To find a crystal with a band gap of 3.06 eV within 0.10 eV among 12 crystals that contain germanium, candidates are calculated one after another with PBE+D3(BJ) in GPAW 26.7.0. Geometries come from a separate, earlier relaxation with PBE. Each candidate comes with a known mean atomic mass, listed here.

```
candidate   structure  mean atomic mass (u)
Ag2GePbSe4        I-4                101.43
ZnGeO3           C2/c                 37.20
Si5GeSb8           Pm                 84.80
Si3Ge3N8           Pm                 29.59
GePb3           P-4m2                173.56
GeSnO4         P2_1/c                 42.56
Au2GePbSe4        I-4                123.71
Be2SiGeAs4        I-4                 52.30
Si3GeSn4           Pm                 78.97
SiGeN2O            Cc                 28.95
Cu2GePbSe4        I-4                 90.35
Si2GeO6          C222                 24.98
```

Among crystals that contain germanium, a higher mean atomic mass mostly goes with a smaller band gap, according to earlier results. The search uses this trend to pick the next candidate.

ZnGeO3 comes first and gives 2.21 eV. The value is too low, which points to a lower mean atomic mass. The next candidate, Si2GeO6 at 24.98 u, gives 4.51 eV. A linear estimate from the last two results places the target near a mean atomic mass of 32.68 u. The closest remaining candidate is Si3Ge3N8 (29.59 u), which yields 3.09 eV. This crystal meets the target of 3.06 eV, so the search ends after three runs.